Goal: one of 11 crystals that contain tantalum with an effective hole mass of 3.193 mₑ, within 0.060 mₑ. Candidates are calculated singly with LDA in GPAW 26.7.0. Before these calculations, I relaxed the crystal structures with PBE.

For each candidate, the minimum direct gap from earlier calculations is:

```
candidate       structure  minimum direct gap (eV)
LuTaPb2O6              R3                     1.69
Li2TaOF5             P3_1                     4.71
TaFeSb       half-Heusler                     1.32
ScTa2AlO8            Imm2                     2.58
TaNbAl2N4O2            P1                     2.83
NaLiTaNbO6             C2                     3.87
Na2TaNbO6            P4/m                     2.12
MgHfTa2O8              P2                     3.62
TaPb2BiO6            Amm2                     1.94
TaNbSe5                Cm                     0.61
LuScTa2O8            Imm2                     3.27
```

Among crystals that contain tantalum, a larger minimum direct gap has mostly gone with a larger effective hole mass in earlier results, and this guides my choice. First I calculate TaPb2BiO6 and get 0.680 mₑ. Too low, so I move to a larger minimum direct gap and pick Li2TaOF5 (4.71 eV). The result is 3.210 mₑ. That matches the target of 3.193 mₑ within the tolerance, and I stop after two runs.